Goal: find among 9 films that contain indium one with a surface energy of 1.34 J/m² within 0.05 J/m². Candidates are calculated one after another using PET-OMat-S in UPET.

Known mean nearest-neighbour distances from earlier calculations, listed by candidate:

| candidate | crystal structure | film | mean nearest-neighbour distance (Å) |
|---|---|---|---|
| Ga3In2P5(11-20) | R3m | 4.0 Å | 2.38 |
| GaIn3P4(11-20) | R3m | 8.2 Å | 2.48 |
| NaIn2(10-11) | P6/mmm | 5.5 Å | 3.13 |
| InBP2(11-20) | R3m | 3.7 Å | 2.04 |
| InN(110) | zinc blende | 10.7 Å | 2.15 |
| Ga2In2Te5S(010) | Cm | 4.2 Å | 2.60 |
| AlGa2In2As5(11-20) | R3m | 6.2 Å | 2.51 |
| GaIn3N4(010) | Cm | 5.2 Å | 2.02 |
| InTe(001) | rock salt | 12.6 Å | 3.06 |

For films that contain indium, earlier results link mean nearest-neighbour distance and surface energy. A larger mean nearest-neighbour distance mostly means a lower surface energy. The next candidate is chosen on that basis.

1. Starting candidate: Ga2In2Te5S(010), with 0.14 J/m².
2. That is too low. Next comes a crystal with a smaller mean nearest-neighbour distance: GaIn3N4(010), at 2.02 Å. It gives 1.31 J/m².

This is the crystal the search was for. The search ends.